The shortest interatomic distance of BN (P6_3/mmc) should come to 1.422 Å, within 0.002 Å. I search over the biaxial strain in the plane normal to [001], with PBE+D3(BJ) in the unnamed code. Only -2.4, -1.8, -1.2, -0.6 and 0 % can be computed, so I stay with those.

I begin with −2.4 % and get 1.412 Å.

The value so far is too low. Since stretching a crystal usually moves its atoms apart, I moved to −1.2 %, which gave 1.430 Å.

A straight line through the last two runs reaches the target at about −1.73 %. The nearest setting available is −1.8 %, which gives 1.421 Å.

This is close enough to 1.422 Å. The search ends after three runs.